**Finding a crystal with a given band gap among crystals that contain lanthanum**

Which of 9 crystals that contain lanthanum has a band gap of 3.27 eV, within 0.10 eV? To find out, we calculate the band gap with BLYP in VASP 6.6.1, one candidate at a time. Keep in mind that a different method, PBE, was used to relax the crystal structures before these calculations were done. To guide the search, we can use the mean atomic mass of each candidate, which is already known and given in the table.

| candidate | mean atomic mass (u) |
|---|---|
| La2ZrCoO6 (Fm-3m) | 52.4 |
| LaFeO3 (R-3c) | 48.6 |
| LaY3Al4O12 (Im-3m) | 35.3 |
| LaScO3 (I4/mcm) | 46.4 |
| CsLaZr2O6 (Amm2) | 55.0 |
| KLaIrO4 (I4mm) | 62.0 |
| RbLaIrO4 (I4mm) | 68.7 |
| LaAlO3 (cubic perovskite) | 42.8 |
| NaLaIrO4 (I4mm) | 59.7 |

A useful guide here comes from earlier results for crystals that contain lanthanum. In these, a higher mean atomic mass is mostly found together with a smaller band gap, and we chose candidates accordingly.

1. We begin the search with NaLaIrO4 and obtain a band gap of 0.00 eV.
2. This is too low, so we next take a crystal with a lower mean atomic mass: LaAlO3, whose mean atomic mass is 42.8 u. It gives 3.71 eV.
3. A linear estimate from the last two results points to a mean atomic mass of roughly 44.8 u. Among the crystals not yet calculated, LaScO3 is nearest at 46.4 u, and we obtain 3.46 eV.
4. Drawing a straight line through the last two results, we expect the target near a mean atomic mass of 49.1 u. The closest remaining candidate is LaFeO3 (48.6 u), which yields 0.00 eV.

At this point the search comes to an end. The rule and the results so far call for a mean atomic mass between 46.4 u and 48.6 u, but every candidate still untried lies outside that range. The closest value obtained was 3.46 eV, for LaScO3.